Finding a target formation energy among crystals of space group Cm that contain selenium

The question was which of 11 crystals of space group Cm that contain selenium comes to a formation energy of -0.243 eV/atom, within 0.010 eV/atom. I calculated the formation energy one candidate at a time with PET-OMat-S+D3(BJ) in UPET.

For each candidate, the mean nearest-neighbour distance is known from earlier calculations. Here they are:

| candidate | mean nearest-neighbour distance (Å) |
|---|---|
| Zr2HfSe2S4 | 2.570 |
| MoTeSe | 2.592 |
| Sn3Se4S2 | 2.658 |
| Sn5Se7S3 | 2.664 |
| Al2In4Se3S3 | 2.545 |
| Ga2SeS | 2.390 |
| BiSb3Te3Se3 | 2.926 |
| Bi6Te3Se2S4 | 2.860 |
| BiSbTeSeS | 2.809 |
| Mo2TeSe3 | 2.558 |
| In6TeSe3S2 | 2.629 |

The choice was guided by earlier results for crystals of space group Cm that contain selenium, where those with a larger mean nearest-neighbour distance mostly also have a higher formation energy.

My first choice was Sn5Se7S3, and its formation energy turned out to be -0.423 eV/atom. That is too low, so next I took a crystal with a larger mean nearest-neighbour distance: BiSbTeSeS, whose mean nearest-neighbour distance is 2.809 Å. It gave -0.277 eV/atom. A linear estimate from the last two results gives a mean nearest-neighbour distance of roughly 2.843 Å, so I took Bi6Te3Se2S4, the nearest of those left at 2.860 Å, and got -0.323 eV/atom. Bi6Te3Se2S4 did not behave as the rule of thumb suggested and moved the result away from the target. Evidently the mean nearest-neighbour distance is not the whole story, and I kept going. Being too low, the result pointed to a crystal with a larger mean nearest-neighbour distance. That was BiSb3Te3Se3, at 2.926 Å, with a result of -0.249 eV/atom. That matches -0.243 eV/atom, so this crystal is the one the search was after.